# Finding the strain along [0001] under uniaxial stress that gives MgZn4SeS4 (R3m) a chosen mean nearest-neighbour distance

Here we look for the strain along [0001] under uniaxial stress at which the mean nearest-neighbour distance of MgZn4SeS4 (R3m) equals 2.4006 Å, within 0.0010 Å, based on PBE calculations in VASP. Runs are available only at the following settings: 0, +1.5, +3 and +4.5 %.

Starting at 0 %, the calculation gives 2.3871 Å. The value so far is too low. Since stretching a crystal usually moves its atoms apart, the next setting to try is +1.5 %, and it gives 2.4011 Å. That falls within the tolerance, which completes the search in two runs. By interpolation between the runs, 2.4006 Å exactly corresponds to about +1.45 %.